# Adjusting the strain along [1-100] under uniaxial stress to reach a set mean nearest-neighbour distance in MoN (NiAs type)

The aim was to find the strain along [1-100] under uniaxial stress for which MoN (NiAs type) has a mean nearest-neighbour distance of 2.1792 Å, to a tolerance of 0.0006 Å. Calculations were carried out with PBE in Quantum ESPRESSO 7.5. Runs are available at -1.5, 0, +1.5 and +3 % and at no other settings.

The first calculation, at 0 %, gave 2.1769 Å. The next setting, +3 %, was selected on physical grounds: the value so far was too low, and stretching a crystal usually moves its atoms apart. This run gave 2.1824 Å. From a linear estimate through the last two runs, the target should be reached at roughly +1.3 %. At +1.5 %, the closest accessible setting, the value was 2.1794 Å. With this value inside the tolerance, the search was concluded.